The task is to identify which of 11 crystals with the zinc-blende structure reaches a lattice parameter a of 5.461 Å within 0.080 Å. Calculations with MS2 in VASP 6.6.1 treat one candidate at a time. The following table gives the known mean atomic mass of every candidate.

```
candidate,mean atomic mass (u)
ScN,29.48
VN,32.47
GaP,50.35
BeO,12.51
HfC,95.25
ScAs,59.94
CdTe,120.00
AlP,28.98
GeSn,95.67
GePb,139.91
InAs,94.87
```

Within crystals with the zinc-blende structure, earlier results link a higher mean atomic mass to a larger lattice parameter a in most cases. The candidates are chosen accordingly. The first candidate is GeSn, with a lattice parameter a of 6.118 Å. This result is too high, so the next candidate has a lower mean atomic mass: ScAs, with 59.94 u. It gives 6.113 Å. To bring the value down, the next candidate is AlP, with a lower mean atomic mass of 28.98 u. Its result is 5.467 Å. This crystal matches the target 5.461 Å, so the search stops here after three runs.